Among 11 crystals of space group P6_3/mmc, one with a density of 3.18 g/cm³, within 0.30 g/cm³, is sought. Candidates are calculated one at a time with r2SCAN in the unnamed code.

Already known for all candidates is the mean atomic mass:

| candidate | mean atomic mass (u) |
|---|---|
| Nb | 92.9 |
| Cd | 112.4 |
| NaI | 74.9 |
| B2P | 17.5 |
| CuI | 95.2 |
| WSe2 | 113.9 |
| KBr | 59.5 |
| K | 39.1 |
| Ti2O | 37.2 |
| KCl | 37.3 |
| KF | 29.0 |

The choice is guided by earlier results for crystals of space group P6_3/mmc: where the mean atomic mass is higher, the density is mostly higher as well.

The search starts with Nb, whose density comes out as 7.20 g/cm³. Too high, hence a lower mean atomic mass. K, at 39.1 u, gives 0.85 g/cm³. By a straight line through the last two results, the target lies at a mean atomic mass of about 58.8 u. KBr (59.5 u) is nearest and yields 2.21 g/cm³. A straight line through the last two points calls for a mean atomic mass of about 74.1 u. NaI, whose mean atomic mass is 74.9 u, comes nearest and gives 3.03 g/cm³. The result is within the tolerance, and this crystal is the one sought.